### Selecting among crystals that contain selenium by their minimum direct gap

The question here is which of 9 crystals that contain selenium has a minimum direct gap of 0.88 eV to within 0.02 eV. We calculate the minimum direct gap candidate by candidate with PBE+D3, using Quantum ESPRESSO 7.5. All structures were taken from an earlier relaxation with PBEsol.

The table below gives the mean atomic mass of each candidate, which is known beforehand.

| candidate | structure | mean atomic mass (u) |
|---|---|---|
| MgCd2SeS2 | P3m1 | 65 |
| BaSeS | Cc | 83 |
| Cd2TeSe | P-4m2 | 108 |
| ZnCd2SeS2 | I-4m2 | 72 |
| CsCuSe2 | Cmcm | 89 |
| Zn6Te5Se | Cm | 92 |
| Cd2TeSe | R3m | 108 |
| Cd6TeSe3S2 | P31m | 92 |
| Mg3Cd2Te2Se3 | R3m | 79 |

Earlier work on crystals that contain selenium shows that their mean atomic mass and minimum direct gap mostly move in opposite directions: a higher mean atomic mass tends to mean a smaller minimum direct gap. This informs our choice.

First in line is Cd6TeSe3S2. Its minimum direct gap is 0.82 eV.

To bring the result up, we pick a crystal with a lower mean atomic mass, namely CsCuSe2 (89 u), and obtain 0.87 eV.

This is close enough to 0.88 eV to satisfy the tolerance, and we take this crystal as the result.